Here the biaxial strain in the (11-20) plane is varied until the calculated density of LiNbO2 (P6_3/mmc) lies within 0.020 g/cm³ of 5.912 g/cm³. All runs use PET-MAD-S 1.6 in UPET. Calculations are limited to a fixed set of settings, namely -2, -1, 0, +1 and +2 %.

The first run, at 0 %, gives 5.725 g/cm³. It is known that stretching a crystal usually lowers its density. With the value so far too low, the workflow continues on the side this indicates and calculates −2 %, which yields 5.914 g/cm³. The result is within the tolerance, so the workflow accepts it and stops the search. The runs, when interpolated, put the setting for exactly 5.912 g/cm³ at roughly −1.98 %.